The aim of this experiment is to find the strain along [001] under uniaxial stress at which Zr2HfTiO8 (I-42m) has an effective electron mass of 2.99 mₑ, with a tolerance of 0.01 mₑ. The runs use PBE in VASP. Within this protocol, a run can be made at each of -1.5, -0.75, 0, +0.75 and +1.5 %, and at no setting outside this list.

The first run, at 0 %, gives 2.94 mₑ.

A second run at -0.75 % is needed, as the value is too low and one point alone cannot show which way to go. It yields 2.91 mₑ.

The last two runs, joined by a straight line, point to roughly +1.25 %. The closest setting that can be used is +1.5 %, and it yields 2.99 mₑ.

The result lies close enough to the target of 2.99 mₑ, and the search stops after three runs.